# Selection by refractive index within crystals of three elements

Among 10 crystals of three elements, a crystal is sought whose refractive index lies within 0.040 of 2.472. The refractive index is obtained candidate by candidate from PBEsol+D3(BJ) calculations in the unnamed code. For each candidate, the band gap has been determined in earlier calculations. These values are as follows.

\begin{tabular}{lrr}
\hline
candidate & structure & band gap (eV) \\
\hline
AlAuS2 & P6\_3/mmc & 1.266 \\
AlAgO2 & P6\_3/mmc & 1.611 \\
AlCuS2 & P6\_3/mmc & 1.177 \\
Mg2TiO4 & spinel & 4.592 \\
KNbO3 & P4mm & 1.586 \\
Mg2SnO4 & spinel & 2.100 \\
Mg2SiO4 & spinel & 5.120 \\
AlAgS2 & I-42d & 1.916 \\
Mg2ZnO3 & P-3m1 & 3.237 \\
WMoS4 & P-6m2 & 0.572 \\
\hline
\end{tabular}

For crystals of three elements, a larger band gap has mostly been accompanied by a lower refractive index in earlier results. This relation is used to direct the search.

The search started from WMoS4, for which the calculated refractive index is 3.604. Since the value exceeds the target, the next candidate was chosen with a larger band gap. This is Mg2ZnO3, at 3.237 eV, and the result was 1.937. Joining the last two results by a straight line gives a band gap of about 2.382 eV for the target. Among those left, Mg2SnO4 (2.100 eV) is nearest, and its result was 1.969. The result lies below the target. Accordingly, AlAuS2 was selected, whose band gap of 1.266 eV is smaller. Its calculation yielded 2.908. From a linear estimate through the last two points, a band gap of about 1.653 eV is expected to meet the target. AlAgO2, with 1.611 eV, lies closest, and it gave 2.461. The calculation for AlAgO2 gave 2.461, which meets the target. This completes the search after five runs.